I looked for the biaxial strain in the (0001) plane at which the mean nearest-neighbour distance of Al3InN4 (P6_3mc) hits 1.9391 Å (tolerance 0.0010 Å), using PBEsol in VASP 6.6.1. Runs are only available at 0, +1, +2 and +3 %.

A first run at 0 % gives 1.9275 Å. So far the result is too low. Because stretching a crystal usually moves its atoms apart, the setting moves to +1 %, which gives 1.9372 Å.

Correct direction, too small a step. Next run at +2 %: 1.9422 Å. +1 % and +2 % sit next to each other and their results straddle 1.9391 Å, but both fall outside the tolerance. The nearer one is +1 %, at 1.9372 Å. A linear estimate between them gives roughly +1.4 %.